The goal is an effective hole mass of 1.5 mₑ, within 0.1 mₑ, among 14 crystals that contain germanium. We calculate candidates one by one with r2SCAN in the unnamed code.

The following table gives the band gap of the candidates, taken from earlier calculations.

\begin{tabular}{lr}
\hline
candidate & band gap (eV) \\
\hline
GeSn3O8 (C2/m) & 1.76 \\
SiGe6O8 (F-43m) & 2.80 \\
Lu4GeSnTe2 (I-4) & 0.52 \\
Hf2SiGeO8 (I-4m2) & 5.69 \\
Zn4SiGe3O12 (R3) & 2.87 \\
Ga4GeSb2Se (I-42m) & 0.33 \\
MgGeP2 (Pna2\_1) & 1.70 \\
HfGeO4 (I4\_1md) & 2.71 \\
SiGe2SnO8 (Imm2) & 2.68 \\
ZrSi4GeN8 (Pm) & 3.00 \\
GeC (R3m) & 2.28 \\
Si4GeC (P-1) & 0.68 \\
Zr3GeO8 (Pmmm) & 1.60 \\
HfMnIrGe (F-43m) & 0.49 \\
\hline
\end{tabular}

For crystals that contain germanium, earlier results link a larger band gap to a larger effective hole mass in most cases, and we pick candidates accordingly.

We begin with HfGeO4 and obtain an effective hole mass of 1.8 mₑ. Too high, so we pick SiGe2SnO8, with a smaller band gap of 2.68 eV, and get 1.4 mₑ. This crystal meets the target of 1.5 mₑ, so the search ends after two runs.